The task was to find the biaxial strain in the (100) plane at which the minimum direct gap of LaYV2O8 (I-4) reached 3.23 eV, within 0.01 eV. This was determined with mBEEF calculations in VASP. The geometries used were taken from prior relaxations with r2SCAN. Only the settings -3, -2, -1 and 0 % were available for runs.

A first calculation at 0 % returned 3.31 eV.

The initial setting was at one end of the range, and the result was too high. All remaining candidates lay on one side of it. The next run used -2 % and gave 3.24 eV. This satisfied the target value, 3.23 eV, within the tolerance. The search was stopped after two runs.